The task is to find the shear strain ε_xy at which HgTe (zinc blende) has an energy above the undeformed crystal of 1.9 meV/atom, to within 0.2 meV/atom. The answer is sought through PBEsol calculations in the unnamed code. Results can be obtained at +0.29, +0.57, +0.86, +1.14, +1.43, +1.71 and +2 % and at no other setting.

The initial run is made at +1.14 % and gives 1.2 meV/atom.

The search has so far produced a value that is too low. Because the energy rises as the crystal is deformed further, it proceeds to +2 %, where the result is 3.6 meV/atom.

The target lies between the results at +1.14 % and +2 %, so the next run is at +1.71 %, between them. It gives 2.6 meV/atom.

The results at +1.14 % and +1.71 % lie on either side of the target. A run at the intermediate setting +1.43 % gives 1.8 meV/atom.

The result meets the target within the tolerance, and the search stops here, after four runs.